The search concerned 11 crystals that contain lanthanum. A density of states near the Fermi level of 0.346 states/eV per atom, with a tolerance of 0.010 states/eV per atom, was to be found, and the candidates were calculated one at a time at the PBE level with VASP. From earlier calculations, the following values of volume per atom are available for the candidates.

| candidate | volume per atom (Å³) |
|---|---|
| LaZn2AlAs (P4/nmm) | 20.7 |
| La2ZnAu (P4/mmm) | 26.9 |
| LaCoPO (P4/nmm) | 16.5 |
| LaAlPb (I4_1md) | 28.5 |
| LaCuSb2 (P4/nmm) | 25.2 |
| LiLaPbP2 (Pmmm) | 22.2 |
| LaIn2Sn (P4/mmm) | 27.7 |
| La2AlPtGe2 (Imm2) | 23.6 |
| La2AlNiO6 (R-3) | 11.4 |
| La2VNiO6 (P4/mmm) | 11.7 |
| LaTiO3 (P3m1) | 13.5 |

Since, for crystals that contain lanthanum, a larger volume per atom has mostly been accompanied by a higher density of states near the Fermi level in earlier results, candidates are chosen with this in view. The calculations began with La2AlNiO6, whose density of states near the Fermi level came out as 0.294 states/eV per atom. The value falls short of the target. Accordingly, LaTiO3, whose volume per atom is larger at 13.5 Å³, was calculated next and yielded 0.472 states/eV per atom. A linear estimate from the last two results placed the target at a volume per atom of about 12.0 Å³. The nearest candidate left was La2VNiO6 (11.7 Å³), which gave 0.349 states/eV per atom. The target of 0.346 states/eV per atom is thus met within the tolerance, and the search is concluded after three runs.